Finding the biaxial strain in the (0001) plane at which Si (P6_3/mmc) reaches a target volume per atom

The question addressed is which biaxial strain in the (0001) plane gives Si (P6_3/mmc) a volume per atom of 20.830 Å³ to within 0.050 Å³. The answer comes from a series of SevenNet-0 calculations in SevenNet 0.13.0. Calculations are limited to a fixed set of settings, namely 0, +1.2, +2.4 and +3.6 %.

At 0 %, the starting point, the result is 20.512 Å³. The latest result is too low. The next setting is taken from the side indicated by the fact that stretching a crystal usually gives it more volume, so the search proceeds to +2.4 %, where the value is 21.174 Å³. From the last two points, a linear estimate places the target at roughly +1.2 %. The run at +1.2 %, the closest setting on offer, returns 20.839 Å³. With this, the target of 20.830 Å³ is met within the tolerance, and no further runs are needed.